Among 11 crystals of space group Cm that contain arsenic, one with a density of 5.13 g/cm³ (tolerance 0.06 g/cm³) is sought. The density is calculated candidate by candidate using MACE-MPA-0+D3(BJ) in MACE 0.3.16. Known values of mean atomic mass for the candidates are as follows.

```
candidate     mean atomic mass (u)
Al3In3Sb4As2                    89
AlGaIn8As10                     88
GaInSbAs                        95
In6SbAsP4                       84
Ga2InSb2As                      95
AlGa3In2As6                     76
Al3Ga2InAs6                     65
Al2BSbAs2                       56
Ca4LiGaAs4                      54
Al5InAs6                        58
Ga2In3As5                       86
```

For crystals of space group Cm that contain arsenic, previous results suggest that the density is mostly higher when the mean atomic mass is higher, and the candidates are chosen with this in mind.

The first candidate is GaInSbAs, with a density of 5.51 g/cm³. Since this lies above the target, the next candidate is In6SbAsP4, with a lower mean atomic mass of 84 u. It gives 5.08 g/cm³. The search is complete after two runs, as this is the crystal sought.